**Share of Sr replaced by Ca as a handle on the mean nearest-neighbour distance of SrTe (rock salt)**

Task: find the share of Sr replaced by Ca at which the mean nearest-neighbour distance of SrTe (rock salt) reaches 3.145 Å, within 0.008 Å. Each trial is a PBEsol calculation in Quantum ESPRESSO 7.5. The settings that can be run are 0, 25, 50, 75 and 100 %, and nothing in between.

Starting at 0 %, the result is 3.303 Å. Since the starting setting was an extreme one and its result came out too high, the search can only move in one direction. Trying 50 % gives 3.230 Å. Further along the same way, at 75 %, the result is 3.190 Å. The last step went the right way but not far enough, so the next run is at 100 %. It gives 3.146 Å. That is close enough to 3.145 Å to lie within the tolerance, so the search stops after four runs.